# Finding the strain along [001] under uniaxial stress that gives Ba3Ti2SnO9 (Amm2) the required band gap

To find the strain along [001] under uniaxial stress that gives Ba3Ti2SnO9 (Amm2) a band gap of 2.29 eV (within 0.01 eV), we ran a series of PBE calculations in CP2K. Keep in mind that the calculations are available at 0, +0.8, +1.6 and +2.4 % and at no other settings.

We start at 0 %. This gives 2.26 eV. Starting from an extreme setting, the first result was too low. Settings on that side are exhausted by definition, so we move inward to +0.8 %. The result there is 2.29 eV. That result is close enough to the target, and the search ends.